# Screening crystals that contain cadmium by Debye temperature

Which of 10 crystals that contain cadmium had a Debye temperature of 337 K, within 8 K? We calculated one candidate after another with SevenNet-0 in SevenNet 0.13.0. Values of volume per atom for all candidates were already available from earlier calculations:

| candidate | volume per atom (Å³) |
|---|---|
| Mg3Zn2CdO6 (Pm) | 13.1 |
| Mn2CdO4 (I4_1/a) | 12.5 |
| MgZn3Cd2O6 (P31m) | 13.8 |
| ZnCd2Co6Si3 (Cmmm) | 12.5 |
| ZnCdO2 (P3m1) | 14.6 |
| Cd8Te4SeS3 (P3m1) | 31.6 |
| Zn2Cd2SeS3 (R3m) | 24.0 |
| Cd5HgSe2S4 (P3m1) | 27.6 |
| Ba3Cd3SiGe2 (R32) | 31.4 |
| CaMg2ZnCd2O6 (Cm) | 14.7 |

The choice was guided by earlier results for crystals that contain cadmium: a larger volume per atom mostly went with a lower Debye temperature.

1. The search began with Zn2Cd2SeS3, at 237 K.
2. This was too low, so the next candidate had a smaller volume per atom: CaMg2ZnCd2O6, at 14.7 Å³. It gave 338 K.

With this result the crystal was identified, and the search was complete.